Which of the 9 crystals that contain rhodium has a density within 0.20 g/cm³ of 11.06 g/cm³? I calculated the candidates in turn with LDA, using GPAW. For guidance, the table gives the known mean atomic mass of every candidate.

| candidate | structure | mean atomic mass (u) |
|---|---|---|
| Al2Rh | antifluorite | 52.3 |
| TiTaRh6 | Fm-3m | 105.8 |
| NbRh3 | Cu3Au type | 100.4 |
| LaRh3Si2 | P6/mmm | 84.0 |
| VRh3 | Cu3Au type | 89.9 |
| TaRh3 | Cu3Au type | 122.4 |
| FeRh | CsCl type | 79.4 |
| TiRh3 | Cu3Au type | 89.1 |
| CaRh2P2 | I4/mmm | 61.6 |

The choice of the next candidate is guided by earlier results for crystals that contain rhodium, in which a higher mean atomic mass mostly coincided with a higher density. The calculation for CaRh2P2, the first candidate, gives 6.79 g/cm³. That is too low, so the next candidate should have a higher mean atomic mass: VRh3, at 89.9 u. It gave 11.48 g/cm³. A linear estimate from the last two results points to a mean atomic mass near 87.4 u. The closest remaining candidate is TiRh3, at 89.1 u, which gives 11.00 g/cm³. With this result, the crystal sought has been found, after three runs.